A target band gap among crystals of four elements

The aim is to find which of 11 crystals of four elements has a band gap of 1.21 eV to within 0.10 eV. Candidates are taken one at a time and calculated with HSE06@PBE in GPAW 26.7.0. We took the structures as relaxed with PBE and did not relax them again.

For every candidate we already know the mean atomic mass, as listed below.

| candidate | structure | mean atomic mass (u) |
|---|---|---|
| La2CdP2Te | P-6m2 | 96.6 |
| LiInW2O8 | P2 | 51.5 |
| LaIn3B4O12 | R32 | 35.9 |
| Al2GaIn2Sb5 | Cm | 96.2 |
| AlGa5In2N8 | P3m1 | 44.8 |
| Ba2ZnMoO6 | Fm-3m | 53.2 |
| CsRbCd2F6 | Fm-3m | 55.7 |
| Mg2Cd3HgTe6 | Cm | 112.7 |
| Rb3KPd6Te8 | C2 | 108.6 |
| Al5GaP5N | Cm | 31.1 |
| ZnCdHg2S4 | Cm | 88.4 |

In crystals of four elements, as earlier results show, the band gap mostly decreases as the mean atomic mass becomes higher. This served as our guide in the search.

The first candidate is Al5GaP5N, and its band gap comes out as 1.61 eV. To bring the value down, we take LaIn3B4O12, which has a higher mean atomic mass (35.9 u). This gives 4.92 eV. Here the result for LaIn3B4O12 went against the trend in mean atomic mass, moving away from the target. We take this into account and continue. To bring the value down, we take La2CdP2Te, which has a higher mean atomic mass (96.6 u). This gives 1.77 eV. The next candidate is chosen with a straight line through the last two results, which meets the target at a mean atomic mass of about 107.4 u. This is closest to Rb3KPd6Te8 (108.6 u), which gives 1.17 eV. That matches the target of 1.21 eV, and the search stops after four runs.